We have 10 films with (001) faces. We want one with an ionisation energy of 6.1 eV, give or take 0.1 eV. Each candidate is calculated separately with PBE in GPAW 26.7.0. The structures were relaxed beforehand. That was done with PBEsol.

Earlier calculations already give the band gap for each candidate. The table shows them.

```
candidate        crystal structure                     film  band gap (eV)
YGaO3(001)                    C2/m                   18.1 Å            1.7
Ti2SO3(001)                      –    9 Å, S at the surface            2.0
Li3Cu2I5(001)                    –  15 Å, Cu at the surface            0.4
Ta2NbN5(001)                     –  10 Å, Nb at the surface            1.2
ZnO(001)                 rock salt                   10.7 Å            0.8
Ta3N5(001)                       –  10 Å, Ta at the surface            1.2
ZrO2(001)                 I4_1/amd                   10.7 Å            3.2
Zn3W3Se4O8(001)                  –   7 Å, Se at the surface            0.3
GeSnO4(001)                P-42_1m                   18.3 Å            0.2
Li2CO3(001)                   C2/c                   11.2 Å            5.0
```

Here is a rule of thumb for films with (001) faces. When the band gap is larger, the ionisation energy is mostly higher, too. Earlier results support this, and we use it to choose.

Take Ta2NbN5(001) first. It gives 4.6 eV.

We fell short. So we pick ZrO2(001), which has a larger band gap of 3.2 eV. The result is 5.9 eV.

The result is too low, so the next band gap should be larger. Li2CO3(001) has 5.0 eV. It gives 6.1 eV.

That is close enough to the target. This crystal is the one, and it took three runs to find.